We want to find the share of P replaced by N at which the volume per atom of TaNbP2 (Imm2) comes to 12.0 Å³, to within 0.2 Å³, using PBEsol calculations in VASP 6.6.1. Only the settings 0, 25, 50, 75 and 100 % are available for runs.

The search begins at 0 %, with a result of 15.5 Å³. The first run already used the setting at the end of the range, and its value came out too high. Only settings on one side remain, so the next run used 50 %, which gave 13.3 Å³. A linear estimate from the two most recent runs gives about 80 %. The nearest available setting is 75 %, which yields 11.9 Å³. This lies close enough to the target value of 12.0 Å³, so no further runs are needed.

The runs described so far are summarised below, in the order in which we made them.

| share replaced (%) | volume per atom (Å³) |
|---|---|
| 0 | 15.5 |
| 50 | 13.3 |
| 75 | 11.9 |